We look for the pressure at which SnPb6S7 (R-3m) has a lattice parameter c of 71.400 Å, within 0.090 Å, using PBE in VASP. We can run the calculations at 0, 1.5, 3 and 4.5 GPa, and at no other settings.

Our first run is at 0 GPa. It yields 72.570 Å.

The current result is too high. We know that pressure usually shortens the lattice parameters, so we move to 3 GPa, and the value there is 71.342 Å.

This is within the tolerance, so the search ends here.

By interpolation, the setting for exactly 71.400 Å is about 2.86 GPa.